Selecting from crystals with the rock-salt structure by lattice parameter a

The question here is which of 12 crystals with the rock-salt structure has a lattice parameter a of 3.950 Å, within 0.060 Å. The lattice parameter a was calculated with LDA in VASP, for one candidate at a time. The mean atomic mass of every candidate is known in advance and is listed below.

```
candidate  mean atomic mass (u)
SnN                        66.4
LiF                        13.0
KH                         20.1
AlSe                       53.0
BaTe                      132.5
MnTe                       91.3
ZrGe                       81.9
PtS                       113.6
NaF                        21.0
ScGe                       58.8
GdSb                      139.5
CdTe                      120.0
```

Among crystals with the rock-salt structure, a higher mean atomic mass mostly goes with a larger lattice parameter a, according to earlier results. This guides which candidate to try next. A first calculation for CdTe gives 5.948 Å. Since the result is too high, we moved to a lower mean atomic mass and calculated LiF (13.0 u), obtaining 3.909 Å. This crystal therefore meets the requirement, and no further candidates need to be calculated.